I ask at which strain along [001] under uniaxial stress the transverse strain of CoNi3Si8 (Cmmm) reaches -0.450 %, within 0.060 %, and answer it with PBE calculations in VASP. The available settings are limited to -2, -1, +1 and +2 %. No other settings can be run.

The first run, at -2 %, gives 0.611 %. With the value too high at this point, I use the fact that a crystal that is stretched in one direction usually shrinks across it. Accordingly I run +1 % next, which gives -0.299 %. The last step went the right way but not far enough, so I go on to +2 %. It gives -0.579 %. I end the search without a match. Between +1 % and +2 %, two neighbouring settings, the result passes -0.450 %, yet both fall outside the tolerance. Of the two, +2 % comes closest with -0.579 %. Interpolating linearly, I place the target at about +1.5 %.